## Screening crystals that contain carbon for a target effective hole mass

The target is an effective hole mass of 2.694 mₑ, within 0.090 mₑ, among 10 crystals that contain carbon. We evaluate the candidates singly with PBEsol in Quantum ESPRESSO. The crystal structures stem from an earlier PBE relaxation. From earlier calculations, the minimum direct gap of each candidate is known:

\begin{tabular}{lr}
\hline
candidate & minimum direct gap (eV) \\
\hline
TiSiC2 (P3m1) & 1.31 \\
CaCN2 (R-3m) & 4.30 \\
Si2SnC3 (P3m1) & 2.40 \\
SiC (wurtzite) & 3.83 \\
SiSnC2 (P3m1) & 1.89 \\
Si2CO6 (C2) & 6.15 \\
Li3LaSeC (P3m1) & 1.71 \\
MgCO3 (R-3c) & 5.57 \\
TiSiC2 (R3m) & 1.35 \\
CdCO3 (R-3c) & 3.46 \\
\hline
\end{tabular}

Earlier results for crystals that contain carbon show that those with a larger minimum direct gap mostly have a larger effective hole mass. This guides the choice of candidates. Si2SnC3 comes first and gives 0.482 mₑ. Too low. The next candidate, Si2CO6, has a larger minimum direct gap (6.15 eV) and yields 2.663 mₑ. This crystal meets 2.694 mₑ, and the search concludes.